For 9 crystals of space group P3m1 that contain phosphorus, a maximum zone-centre phonon frequency without LO shift of 654.51 cm⁻¹ is sought, within 10.00 cm⁻¹. One candidate at a time is calculated, using PBEsol in Quantum ESPRESSO. Values of bulk modulus from earlier calculations are available for all candidates. They are shown here.

```
candidate  bulk modulus (GPa)
GaB2P3                    123
MgCd2AsP                   63
GaBSbP                     92
GaAlP2                     87
AlGaBP3                    99
InBSbP                     77
AlBPN                     171
AlBSbP                     91
InBP2                      88
```

For crystals of space group P3m1 that contain phosphorus, earlier results indicate that bulk modulus and maximum zone-centre phonon frequency without LO shift mostly rise together. The candidates are chosen with this in mind. The search begins with MgCd2AsP. It gives 217.52 cm⁻¹. This is too low. So a crystal with a higher bulk modulus is taken next: GaB2P3, with 123 GPa. It gives 751.16 cm⁻¹. Too high a value is found. Next comes AlGaBP3, whose bulk modulus is lower, at 99 GPa. The result is 705.85 cm⁻¹. From a straight line through the last two results, about 72 GPa is expected for the bulk modulus. InBSbP is nearest among those left, with 77 GPa. It gives 657.78 cm⁻¹. The crystal sought has therefore been found.